**Finding the strain along [001] under uniaxial stress at which TiO2 (I4_1/amd) reaches a target band gap**

The band gap of TiO2 (I4_1/amd) is to reach 2.319 eV, within 0.010 eV, by a suitable choice of strain along [001] under uniaxial stress. Calculations with TPSS in VASP find it. The geometries come from an earlier relaxation with another method, PBEsol. The search is restricted to -2.4, -1.2, 0, +1.2 and +2.4 %, since no other settings can be run.

A first run at 0 % yields 2.204 eV. This is too low, and one run cannot show which way to go, so a second run is made at +2.4 %. It gives 2.314 eV. The result meets the target 2.319 eV within the tolerance, so no further run is needed.